The maximum atomic spin moment of MnAl2Co (P4/mmm) as a function of biaxial strain in the (110) plane: locating a target value

The question is at which biaxial strain in the (110) plane the maximum atomic spin moment of MnAl2Co (P4/mmm) reaches 1.545 μB, within 0.004 μB. We answer it with PBEsol calculations in VASP 6.6.1. No settings other than -2.4, -1.2, 0, +1.2 and +2.4 % can be used for a run.

The starting point is 0 %, with a result of 1.590 μB. The value is above the target. A single run does not show the direction, so we try +2.4 % next and obtain 1.710 μB. From a linear estimate through the two most recent runs, the target should lie at about −0.9 %. The next run is at −1.2 %, the nearest available setting, and gives 1.558 μB. The direction was right, but the step was too short. The next run is at −2.4 %, further on. It gives 1.537 μB. Between −2.4 % and −1.2 % there is no further setting to try. Their results bracket the target of 1.545 μB, but neither lies within the tolerance, so the search stops here. We report −2.4 % as the closest, with 1.537 μB, and note that a linear interpolation places the target at about −1.9 %.